Looking for the right mean nearest-neighbour distance among crystals that contain silicon

Goal: find, among 12 crystals that contain silicon, a crystal with a mean nearest-neighbour distance of 1.95 Å, within 0.03 Å. We run SevenNet-0 in SevenNet 0.13.0 on one candidate at a time.

Here's the mean atomic mass of each candidate, which we already know:

| candidate | mean atomic mass (u) |
|---|---|
| ZnCdSiGeO6 (R3) | 37.45 |
| NbSiC2 (Cm) | 36.25 |
| SiGeC (C2/m) | 37.58 |
| Al2SiO5 (Cmcm) | 20.26 |
| Si4C (Cm) | 24.87 |
| MgSiO3 (C2/c) | 20.08 |
| SiGe4Sn3 (P-43m) | 84.34 |
| Co6PdPtSi8 (R3) | 54.99 |
| ZrSiO4 (P-42_1m) | 30.55 |
| Si3Sn2C5 (P3m1) | 38.17 |
| LaCoSi (P4/nmm) | 75.31 |
| ZrSiO4 (P4/nbm) | 30.55 |

Earlier results for crystals that contain silicon show that those with a higher mean atomic mass mostly have a larger mean nearest-neighbour distance. We can use that to guide the choice.

Starting with SiGeC, the result is 1.82 Å.

Too low. Next is Co6PdPtSi8, whose mean atomic mass is higher at 54.99 u, and it gives 2.34 Å.

From a straight line through the last two results, the target sits at about 41.93 u in mean atomic mass. Nearest of the remaining candidates is Si3Sn2C5 (38.17 u), which gives 1.98 Å.

So this is the crystal we were looking for.